Calculations with PET-MAD-S 1.6, carried out in UPET, are used to find the biaxial strain in the (0001) plane at which AgPtRu2 (P3m1) has a strain normal to the plane of -1.6 %, to within 0.2 %. At settings other than -3, -1.5, +1.5 and +3 %, no runs could be done.

The calculation at -3 % serves as a starting point and gives 1.9 %. The current result is too high, and a crystal that is stretched in a plane usually gets thinner across it. This fixes the side on which the next setting is chosen. At +1.5 % the calculation gives -1.0 %. A straight line through the last two runs reaches the target at about +2.4 %. The nearest available setting is +3 %, which gives -2.1 %. Of the two neighbouring settings +1.5 % and +3 %, whose results bracket the target of -1.6 %, neither lies within the tolerance. The best available value is -2.1 %, obtained at +3 %. A linear interpolation places the target at about +2.3 %.